Search over biaxial strain in the (11-20) plane for a wanted in-plane stress in Ti8C5 (R-3m)

Which biaxial strain in the (11-20) plane brings the in-plane stress of Ti8C5 (R-3m) to 1.98 GPa within 0.40 GPa? PBEsol runs in the unnamed code decide it. Runs are possible only at -1, -0.5, +0.5 and +1 %.

The first setting, +1 %, gives 3.81 GPa.

Value too high. Because more stretching needs more tensile stress, the search moves to -0.5 %. Result: -1.99 GPa.

A straight line through the last two results points to about +0.53 %. +0.5 % is the nearest setting and gives 1.94 GPa.

This lies within tolerance. No further runs are needed.

The runs are collected in the table below, earliest first.

```json
[
  {"strain (%)": 1, "in-plane stress (GPa)": 3.81},
  {"strain (%)": -0.5, "in-plane stress (GPa)": -1.99},
  {"strain (%)": 0.5, "in-plane stress (GPa)": 1.94}
]
```